## Search over pressure for the melting point of W (bcc)

The aim was a melting point of 3576 K for W (bcc), with a tolerance of 20 K, reached by varying the pressure. All runs were done in VASP 6.6.1 at the PBEsol level. Melting was simulated with a machine-learned potential, and the result corrected to PBEsol. Runs were available for 0, 3, 6 and 9 GPa, and only for these.

The search began at 0 GPa, which gave 3484 K. Next came 3 GPa, which gave 3583 K. It was chosen because the first run, made at an extreme setting, had given a value that was too low, leaving settings on one side only. With this the target of 3576 K was met within the tolerance, and the search stopped. Exactly 3576 K corresponded to about 2.79 GPa, by interpolation between the runs.